The volume per atom of CsLuC2O6 (C2/c) as a function of pressure

We look for the pressure at which the volume per atom of CsLuC2O6 (C2/c) reaches 13.1 Å³, within 0.2 Å³, using SevenNet-0 in SevenNet. We can run at 0, 5, 10 and 20 GPa only.

First, at 0 GPa: 16.0 Å³. It is known that pressure lowers the volume per atom. As the current value is too high, the search moves to 10 GPa and obtains 12.4 Å³. The target lies between the results at 0 GPa and 10 GPa, so the next run is at 5 GPa. It gives 13.1 Å³. The target of 13.1 Å³ is thus met within the tolerance after three runs.